In this section I try to find which of 13 crystals of space group Pmma has a product of resistivity and mean free path of 6.43 ×10⁻¹⁶ Ω m² to within 0.20 ×10⁻¹⁶ Ω m², calculating the product of resistivity and mean free path of one candidate after another with PBEsol in VASP 6.6.1.

Earlier calculations provide the volume per atom of all the candidates, and these values are collected in the following table.

| candidate | volume per atom (Å³) |
|---|---|
| MgCd | 20.463 |
| AgMo | 15.792 |
| CuW | 13.622 |
| PtMo | 14.875 |
| IrMo | 14.538 |
| PtSi | 14.255 |
| TiAl | 15.757 |
| TiIn | 18.615 |
| IrW | 14.747 |
| TiPt | 15.092 |
| WGe | 14.929 |
| NbIr | 15.637 |
| CoPt | 12.920 |

Earlier results for crystals of space group Pmma show that those with a larger volume per atom mostly also have a larger product of resistivity and mean free path, and this trend was used to guide the choice of candidates.

The first candidate is TiAl, whose product of resistivity and mean free path comes out as 11.55 ×10⁻¹⁶ Ω m². The value is above the target, so the search moves to a candidate with a smaller volume per atom. This is CoPt, whose volume per atom is 12.920 Å³, and it gives 6.39 ×10⁻¹⁶ Ω m². This meets the target of 6.43 ×10⁻¹⁶ Ω m² within the tolerance, so the search ends with this crystal after two runs.